# Search among sheets that contain oxygen for a crystal with a specified ionisation energy

From 11 sheets that contain oxygen, a crystal with an ionisation energy of 8.7 eV, within 0.2 eV, was sought. Each candidate was calculated individually with PBE+D3(BJ) in the unnamed code.

Previously calculated values of the mean nearest-neighbour distance for the candidates are summarised below.

```
candidate          form  mean nearest-neighbour distance (Å)
NiO2       single layer                               1.8783
SnO            5 layers                               2.2423
LaYI2O2        2 layers                               2.6453
CdMoTeO6   single layer                               1.8740
Sn2PbO3        2 layers                               2.2211
LuBiS2O    single layer                               2.4463
V2O5           2 layers                               1.6982
As2O3      single layer                               1.8112
PbO            3 layers                               2.2552
Nb2O5          2 layers                               1.8405
MgSn2O3    single layer                               2.1168
```

The choice was guided by earlier results for sheets that contain oxygen, in which a larger mean nearest-neighbour distance mostly went with a lower ionisation energy. A first calculation for Sn2PbO3 yielded an ionisation energy of 4.1 eV. The value was below the target. A crystal with a smaller mean nearest-neighbour distance, As2O3 at 1.8112 Å, was calculated next and yielded 6.1 eV. The result was too low, so a crystal with a smaller mean nearest-neighbour distance was chosen next: V2O5, with a mean nearest-neighbour distance of 1.6982 Å. It gave 8.7 eV. This value agreed with the target of 8.7 eV within the tolerance, and the crystal was taken as the one sought.